## Finding the biaxial strain in the (0001) plane at which ZrIN (R-3m) reaches a target density

We look for the biaxial strain in the (0001) plane that brings the density of ZrIN (R-3m) to 6.21 g/cm³ (tolerance 0.01 g/cm³), using MACE-MPA-0+D3(BJ) in MACE. Runs are possible only at -1.5, -1, -0.5 and 0 %.

The first run, at −1.5 %, gives 6.29 g/cm³.

With the value too high, the search turns to −0.5 %, because stretching a crystal usually lowers its density. The run gives 6.21 g/cm³.

The result is close enough to the target of 6.21 g/cm³. The search stops here.